Among 8 crystals that contain carbon, we seek one with a band gap of 1.337 eV (within 0.050 eV). Candidates are calculated singly, with PBEsol in GPAW, until one meets this. The geometries were not relaxed with the method used here but beforehand with r2SCAN. The mean atomic mass is already known for every candidate and is listed in the table below.

\begin{tabular}{lrr}
\hline
candidate & structure & mean atomic mass (u) \\
\hline
Hf8C5 & R-3m & 114 \\
GeC5 & P3m1 & 22 \\
Ba2Na2CS & P-6m2 & 61 \\
SiC5 & P3m1 & 15 \\
SnC3 & P-4m2 & 39 \\
Ti3Al2W3C4 & P3m1 & 66 \\
TaNbC2 & P-6m2 & 74 \\
SiC & P3m1 & 20 \\
\hline
\end{tabular}

For crystals that contain carbon, previous results indicate that the band gap is mostly smaller where the mean atomic mass is higher. The search makes use of this when choosing the next crystal.

The search begins with Ti3Al2W3C4, for which the calculation gives 0.000 eV.

That is too low, so the next candidate is a crystal with a lower mean atomic mass: SiC5, whose mean atomic mass is 15 u. It gives 1.328 eV.

This crystal meets the requirement, and the search is complete.